## NaAgB2Se4 (I422): the pressure that gives a chosen band gap

At which pressure does the band gap of NaAgB2Se4 (I422) come to 0.62 eV? The tolerance is 0.01 eV. Runs are done with PBEsol in VASP 6.6.1. Calculations can be done for 0, 2, 4 and 8 GPa and for no other settings.

Starting point: 8 GPa. Result: 0.75 eV. Run one was at an extreme setting. The value was above the target. Only one direction is left to search. 2 GPa was tried next. Result: 0.68 eV. The last step went the right way but not far enough. The next run is at 0 GPa. It gives 0.62 eV. This lies within the tolerance. The search ends.